## Mean nearest-neighbour distance of NiPt3Si3Ge (Pm) as a function of strain along [001] under uniaxial stress

We seek the strain along [001] under uniaxial stress that brings the mean nearest-neighbour distance of NiPt3Si3Ge (Pm) to 2.428 Å, within 0.001 Å, using PET-OMat-S calculations in UPET 0.3.1. Runs can be made only at 0, +1, +2 and +3 %.

First result, at 0 %, is 2.418 Å. Result so far: too low. Known relation: stretching a crystal usually moves its atoms apart. Next setting accordingly: +2 %. Value: 2.425 Å.

Estimate (straight line, last two runs): +2.9 %. Available setting closest to it: +3 %, with 2.428 Å. That meets the target of 2.428 Å within the tolerance, so no further run is needed.